# Screening zirconium-doped crystals that contain oxygen for a given substitution energy

A substitution energy of 1.734 eV, within 0.100 eV, is sought among 12 zirconium-doped crystals that contain oxygen. Candidates are calculated one after another with r2SCAN in VASP. The following table shows the distance to the site's neighbours for each candidate, taken from earlier calculations.

```
candidate,crystal structure,defect,mean distance to neighbours (Å)
HfSn3O8,Pmmm,"Zr-doped, cell of 24 atoms",2.099
NaScO2,I4_1/amd,"Zr-doped, cell of 32 atoms",2.163
SrTiO3,cubic perovskite,"Zr-doped, cell of 35 atoms",2.056
BaSrTi2O6,Amm2,"Zr-doped, cell of 30 atoms",2.077
Y2TaNbO8,C2,"Zr-doped, cell of 24 atoms",2.242
LaTiNO2,I2_12_12_1,"Zr-doped, cell of 30 atoms",2.171
KLiNb2O6,C2,"Zr-doped, cell of 30 atoms",2.083
TiNbO4,Pmma,"Zr-doped, cell of 24 atoms",2.028
ScBiO3,R3c,"Zr-doped, cell of 30 atoms",2.113
YNbO4,C2/c,"Zr-doped, cell of 24 atoms",2.017
ScTaSiGeO8,I-4m2,"Zr-doped, cell of 48 atoms",2.218
TiZn2O4,P4_322,"Zr-doped, cell of 28 atoms",2.093
```

In zirconium-doped crystals that contain oxygen, the distance to the site's neighbours and the substitution energy mostly rise together, as earlier results show. Those with a larger distance to the site's neighbours thus tend to have a higher substitution energy. This guided the search.

The search starts with Zr-doped YNbO4. The result is 1.031 eV. This is too low. A crystal with a larger distance to the site's neighbours is next. This is Zr-doped SrTiO3, with a distance to the site's neighbours of 2.056 Å. It gives -0.333 eV. For Zr-doped SrTiO3, the value went the wrong way. So the distance to the site's neighbours alone does not decide the result. The search goes on. Since the value is too low, we try Zr-doped ScBiO3, which has a larger distance to the site's neighbours (2.113 Å). Result: 1.507 eV. This lies below the target. A larger distance to the site's neighbours is needed. Zr-doped NaScO2 has 2.163 Å and gives 1.770 eV. This crystal is therefore the one sought.